This section searches 13 crystals that contain chlorine for one with a bulk modulus of 25 GPa, within 4 GPa, calculating one candidate at a time with LDA in SIESTA. Earlier calculations give the following values of formation energy for the candidates.

```
candidate            formation energy (eV/atom)
Li6IBrCl4 (Cmmm)                          -1.98
Sn2SbCl (P-6m2)                           -0.41
Cu4Br3Cl (P-43m)                          -0.44
Mg4AsCl5 (P-62m)                          -1.72
Pt2NCl (P-4m2)                            -0.01
YBi3Cl12 (Im-3m)                          -1.40
Mg2BrCl3 (P3m1)                           -2.14
Cu4ICl3 (P-43m)                           -0.44
MgCl2 (CdI2 type)                         -2.16
Pd2NCl (P-4m2)                            -0.17
Mg4AsBr3Cl2 (P-62m)                       -1.61
Zn3CdCl8 (R-3m)                           -1.32
Cu4BrCl3 (P-43m)                          -0.50
```

In earlier results for crystals that contain chlorine, those with a higher formation energy were mostly the ones with a higher bulk modulus. This is used to pick the next candidate.

For Cu4ICl3, the first candidate, the result is 63 GPa. Too high. Moving to a lower formation energy, the next choice is Zn3CdCl8 (-1.32 eV/atom), which yields 31 GPa. A straight line through the last two results puts the target at a formation energy of about -1.49 eV/atom. Of the candidates left, YBi3Cl12 comes nearest (-1.40 eV/atom), and it gives 39 GPa. Contrary to the rule of thumb, the result for YBi3Cl12 is further from the target. The formation energy alone does not settle the matter, and the search proceeds. Since the result is too high, the next candidate has a lower formation energy. Mg4AsCl5, with -1.72 eV/atom, gives 42 GPa. With Mg4AsCl5, the result moved away from the target, so factors other than the formation energy play a part. The search goes on. For Li6IBrCl4, chosen for its lower formation energy of -1.98 eV/atom after a result that was too high, the calculation gives 34 GPa. With the value above the target, Mg2BrCl3 is tried next for its lower formation energy of -2.14 eV/atom. The result is 27 GPa. With this crystal found, the search is complete after six runs.